Aim: find the pressure at which ZrO2 (fluorite) has a band gap of 4.107 eV, within 0.007 eV. Calculations with r2SCAN in Quantum ESPRESSO 7.5. Geometries come from an earlier relaxation with PBEsol. Runs can be set up at 0, 3, 6, 9 and 12 GPa. Intermediate settings are not possible.

Initial setting 0 GPa. Result: 3.980 eV. The starting setting was the end of the available range, and its value was too low. The search can move in one direction only. Next: 6 GPa, giving 4.049 eV. Straight-line estimate: 11.0 GPa. Next run at the nearest available setting, 12 GPa. Result 4.111 eV. That meets the target 4.107 eV within tolerance. Search stopped after three runs.